Among 11 crystals of space group Pm, the search looks for a Debye temperature of 622.47 K, within 20.00 K. Each candidate receives its own calculation with PET-OMAD-S in UPET.

For each candidate, the mean nearest-neighbour distance is already known from earlier calculations:

| candidate | mean nearest-neighbour distance (Å) |
|---|---|
| Al2Ga5In3Sb10 | 2.67 |
| Al5In3Sb3As2P3 | 2.48 |
| Mo4SiGe7 | 2.56 |
| SiSnPbC | 2.35 |
| Si7SnC8 | 1.90 |
| AlGaIn2N4 | 1.97 |
| MgZnCd2Te4 | 2.72 |
| HfTi2TaSi8 | 2.51 |
| Sc3Ga3In2N8 | 2.01 |
| Sc2Al3Ga3N8 | 1.93 |
| Ga5InSb2As4 | 2.50 |

For crystals of space group Pm, earlier results link a larger mean nearest-neighbour distance to a lower Debye temperature in most cases. The choice of the next candidate follows this trend.

Starting with Al2Ga5In3Sb10, the search obtains 225.03 K.

Too low. A candidate with a smaller mean nearest-neighbour distance follows, namely Sc3Ga3In2N8 at 2.01 Å, and yields 435.72 K.

That is too low, so the next candidate has a smaller mean nearest-neighbour distance: Si7SnC8, with a mean nearest-neighbour distance of 1.90 Å. It gives 926.31 K.

A straight line through the last two results reaches the target at a mean nearest-neighbour distance near 1.97 Å. Nearest among those left is AlGaIn2N4 (1.97 Å), with a result of 495.25 K.

By a linear estimate, the target corresponds to a mean nearest-neighbour distance of about 1.95 Å. Of the candidates left, Sc2Al3Ga3N8 with 1.93 Å comes closest and returns 612.79 K.

With this match, the search concludes after five runs.